**The maximum zone-centre phonon frequency without LO shift of ZrSiS (P4/nmm) as a function of biaxial strain in the (001) plane**

We ask at which biaxial strain in the (001) plane the maximum zone-centre phonon frequency without LO shift of ZrSiS (P4/nmm) reaches 383.61 cm⁻¹, within 2.00 cm⁻¹. PBE calculations in VASP 6.6.1 answer this. Calculations are available only at -2.4, -1.2, 0, +1.2 and +2.4 %.

We start at 0 %. This gives 343.29 cm⁻¹. The result is too low. To find the direction, we run at -2.4 % and obtain 382.60 cm⁻¹. The result lies within the tolerance. The search ends after two runs.